This section looks for the strain along [010] under uniaxial stress at which the transverse strain of SrZrO3 (Pnma) comes to 0.20 % (to within 0.04 %). The calculations use PET-OMat-S+D3(BJ) in UPET 0.3.1. The choice of settings is limited to -1.5, -0.75, +0.75 and +1.5 %, and no further values can be calculated.

A first calculation at +0.75 % yields -0.19 %.

As things stand the result is too low. We know that a crystal that is stretched in one direction usually shrinks across it, and this points towards -1.5 %. That setting gives 0.37 %.

Drawing a straight line through the last two results, we expect the target at about -0.82 %. The nearest setting we can use is -0.75 %. It gives 0.19 %.

At -0.75 %, with 0.19 %, the target of 0.20 % is met. This took three runs.